The aim is to determine at which strain along [001] under uniaxial stress the band gap of Si2GeO6 (C222) reaches 4.344 eV, within 0.004 eV. This is addressed with calculations at the vdW-DF-cx level in SIESTA 5.4.2. Calculations are available only at -0.8, 0, +0.8 and +1.6 %.

At 0 %, the starting point, the calculation gives 4.320 eV. Since the result falls short of the target and the direction of the dependence is not yet known, a further run follows at +0.8 %. The result there is 4.290 eV. A linear estimate from the last two runs places the target at about −0.64 %. The run is made at −0.8 %, the nearest available setting, and gives 4.344 eV. The value is thus close enough to the target of 4.344 eV, and the search concludes.